# Bulk modulus of InAs (zinc blende) as a function of share of In replaced by Ga

The aim is to find the share of In replaced by Ga at which InAs (zinc blende) has a bulk modulus of 62 GPa, within 1 GPa. Method: PBE in VASP. The available settings are 0, 25, 50, 75 and 100 %, and no others can be run.

First run: 50 %, result 54 GPa. That is too low, and one run does not show which way to go. A second run at 100 % gives 61 GPa. This is within the tolerance of the target, so the search ends.